Question: which of 16 crystals that contain indium reaches a band gap of 2.38 eV, within 0.10 eV? I compute candidates one by one using PBEsol in SIESTA. All calculations start from structures relaxed with PBE. For guidance, here is the mean atomic mass of each candidate, known beforehand.

```
candidate    structure  mean atomic mass (u)
Al3Ga3In2N8         Pm                  39.5
Cs4NbInBr12       R-3m                  94.3
Zr4AlInC2        P-6m2                  66.3
In2PtBi2          C2/c                 168.5
AlIn2As3          Imm2                  80.2
Al3InO6             Cm                  29.2
AgInTe2            R3m                 119.5
Al5InN6           C2/m                  27.8
AlInCu2Au2       P-6m2                 110.5
AlIn3O6             R3                  46.7
Al3Ga4InN8          Cm                  36.7
Ga3InAs4         P-43m                  78.0
AlIn2As3            Cm                  80.2
In4As2PN            Cm                  81.8
InB2N3              Cm                  29.7
AlInCu            Amm2                  68.4
```

Within crystals that contain indium, earlier results link a higher mean atomic mass to a smaller band gap in most cases. I let this steer the search.

First, AlInCu: 0.00 eV. Since the value falls short, I move to a lower mean atomic mass and choose Al5InN6 (27.8 u). The result is 3.20 eV. A linear estimate places the target at about 38.2 u in mean atomic mass. Among the remaining crystals, Al3Ga3In2N8 (39.5 u) is nearest. Its result is 1.04 eV. A straight line through the last two results puts the target at a mean atomic mass of about 32.2 u. Of those left, InB2N3 comes nearest (29.7 u), and it gives 2.39 eV. It matches the target of 2.38 eV, and I stop after four runs.